**Films that contain tin screened for a target ionisation energy**

The question addressed here is which of 11 films that contain tin reaches an ionisation energy of 4.373 eV, with a tolerance of 0.200 eV. It is answered by calculating the ionisation energy with LDA in GPAW 26.7.0, candidate by candidate. The structural parameters on which these values rest were obtained in an earlier relaxation with PBE.

The band gap of each candidate is known from earlier calculations and is listed below.

```
candidate        crystal structure                    film  band gap (eV)
CdSnSb2(11-20)                 R3m                   4.7 Å           0.70
GeSnO4(110)                 I4_1md                   9.4 Å           1.38
GeSn(110)              zinc blende        11.0 Å, H-capped           0.20
PbSnS2(11-20)                 R-3m                   8.4 Å           1.03
SnO2(100)                        –   7 Å, O at the surface           1.48
Si2SnO6(001)                  C2/c                   5.1 Å           1.73
SiSn(100)                     Pmma        10.5 Å, H-capped           0.78
Na2ZnSnSb2(100)                  –  9 Å, Sn at the surface           0.19
Si2SnC3(100)                  Imm2                   9.7 Å           0.29
Si2Sn(110)                    Imma         9.7 Å, H-capped           1.09
SnPbSeS(11-20)                 R3m                   8.5 Å           0.97
```

Previous results for films that contain tin suggest that the ionisation energy is mostly higher when the band gap is larger, and the candidates are chosen accordingly. The first candidate is SnPbSeS(11-20), whose ionisation energy comes out as 4.800 eV. Too high, so SiSn(100) is tried next, with a smaller band gap of 0.78 eV. Its result is 4.487 eV. With this result inside the tolerance, the crystal sought has been found after two runs.